**The density of crystals that contain tin: a targeted search**

This page records a search among 13 crystals that contain tin for a density of 13.03 g/cm³ (tolerance 0.40 g/cm³). Each candidate was calculated individually with PBEsol as implemented in Quantum ESPRESSO.

The table below lists the mean atomic mass of each candidate, which is already known.

\begin{tabular}{lrr}
\hline
candidate & structure & mean atomic mass (u) \\
\hline
Ta12Si2GeSn & Fm-3 & 151.18 \\
Si5Sn3 & P3m1 & 62.07 \\
ZnCu2SnO4 & P-3m1 & 46.90 \\
Li2CdSnS4 & Pmn2\_1 & 46.66 \\
KLaSn2O6 & P4/mmm & 51.14 \\
SnPbSe2 & P4/mmm & 120.96 \\
HfSnO3 & R3m & 69.04 \\
ZnSnPbS3 & P3m1 & 81.24 \\
Ba3RuSn2O9 & P-3m1 & 59.63 \\
Zn2GeSnN4 & Pc & 47.27 \\
Ca2SnPCl3 & P4/mmm & 48.03 \\
SiSnC2 & P3m1 & 42.70 \\
Ag3Au3Sn2 & R3m & 143.99 \\
\hline
\end{tabular}

In earlier results for crystals that contain tin, crystals with a higher mean atomic mass have mostly shown a higher density. This observation is used to choose among the candidates.

1. Starting with Ca2SnPCl3, the result is 3.06 g/cm³.
2. The next candidate is Ag3Au3Sn2, selected for its higher mean atomic mass of 143.99 u, since the previous value was too low. Its result is 12.98 g/cm³.

The result falls within the tolerance, so this crystal is the one that was looked for, and the search ends after two runs.